At which pressure the minimum direct gap of ZnSe (wurtzite) comes to 1.189 eV, within 0.010 eV, is settled here by calculations with LDA in FLEUR MaX-R8.1. Before these calculations, all structures were relaxed with PBEsol. Within this work, runs are possible at 0, 1, 2, 3 and 4 GPa and at no other settings.

With 3 GPa as the first setting, the result is 1.306 eV. Since the value is too high and one run alone cannot show the direction, a second run follows at 4 GPa, giving 1.359 eV.

From a straight line through the last two points, about 0.8 GPa should reach the target. Running at the nearest setting, 1 GPa, gives 1.194 eV. The tolerance is satisfied at this point, which concludes the search.

All of the runs described so far are summarised below, in the sequence in which they were performed.

```json
[
  {"pressure (GPa)": 3, "minimum direct gap (eV)": 1.306},
  {"pressure (GPa)": 4, "minimum direct gap (eV)": 1.359},
  {"pressure (GPa)": 1, "minimum direct gap (eV)": 1.194}
]
```